### Al2AsP (R3m): strain along [0001] under uniaxial stress required for a given density

For Al2AsP (R3m), the strain along [0001] under uniaxial stress giving a density of 3.038 g/cm³, to within 0.004 g/cm³, was sought through a series of calculations with r2SCAN+D4 in VASP 6.6.1. The runs were restricted to the following settings: -1.5, 0, +1.5 and +3 %.

The first run, at 0 %, gave 3.096 g/cm³.

+1.5 % was tried next and gave 3.068 g/cm³. It had been chosen because the value was too high and because stretching a crystal usually lowers its density.

The straight line through the two most recent results crossed the target near +3.1 %. At +3 %, the nearest available setting, the result was 3.040 g/cm³.

This was within the tolerance, and the search ended.

A record of all runs, kept in the order in which they were made, follows.

| strain (%) | density (g/cm³) |
|---|---|
| 0 | 3.096 |
| 1.5 | 3.068 |
| 3 | 3.040 |